### Search among crystals of three elements for a set longitudinal speed of sound

Which of these 12 crystals of three elements has a longitudinal speed of sound of 3.10 km/s, within 0.20 km/s? We calculate the longitudinal speed of sound one candidate at a time, using PBE in CP2K.

Volume per atom for each candidate, known from earlier calculations:

```json
[
  {"candidate": "TiSiO4", "structure": "F-43m", "volume per atom (Å³)": 20.9},
  {"candidate": "Al3SbAs2", "structure": "Imm2", "volume per atom (Å³)": 25.8},
  {"candidate": "SrPbO3", "structure": "cubic perovskite", "volume per atom (Å³)": 16.0},
  {"candidate": "Hg2SeS", "structure": "P3m1", "volume per atom (Å³)": 29.1},
  {"candidate": "PdPtSe2", "structure": "P-3m1", "volume per atom (Å³)": 19.2},
  {"candidate": "Hf3TiN4", "structure": "Pm-3m", "volume per atom (Å³)": 11.1},
  {"candidate": "LaYAl6", "structure": "P-6m2", "volume per atom (Å³)": 21.1},
  {"candidate": "WSiGe", "structure": "Cmmm", "volume per atom (Å³)": 14.6},
  {"candidate": "TiGeO4", "structure": "Cmmm", "volume per atom (Å³)": 10.3},
  {"candidate": "BaVO3", "structure": "cubic perovskite", "volume per atom (Å³)": 12.6},
  {"candidate": "AlInAs2", "structure": "P-4m2", "volume per atom (Å³)": 26.5},
  {"candidate": "LaAlO3", "structure": "R-3c", "volume per atom (Å³)": 11.2}
]
```

Guide for the choice: among crystals of three elements, a larger volume per atom has mostly come with a lower longitudinal speed of sound in earlier results. We start with SrPbO3. Result: 5.04 km/s. The result is above target. We move to a larger volume per atom and pick LaYAl6 (21.1 Å³). Result: 5.65 km/s. LaYAl6 went the wrong way. So the volume per atom is not all that counts. We go on. We are above the target, and a crystal with a larger volume per atom comes next: AlInAs2, at 26.5 Å³. Its result is 4.68 km/s. Too high. We choose Hg2SeS, with a larger volume per atom of 29.1 Å³. It gives 2.97 km/s. This is the crystal that was looked for. The search ends after four runs.